**Finding the biaxial strain in the (0001) plane that gives HfWN2 (P-6m2) the wanted density**

The question here is what biaxial strain in the (0001) plane brings the density of HfWN2 (P-6m2) to 14.611 g/cm³, to within 0.040 g/cm³. Calculations with PBE in VASP 6.6.1 answer it. For this check, the available settings are -2.4, -1.2, 0, +1.2 and +2.4 %, so the answer has to come from one of those.

At 0 % the result is 14.793 g/cm³.

Stretching a crystal usually lowers its density. Given that the value is too high, +1.2 % is the sensible next setting, and it gives 14.608 g/cm³.

This one is inside the tolerance, and the search ends with two runs.

For exactly 14.611 g/cm³, interpolation between the runs gives roughly +1.18 %.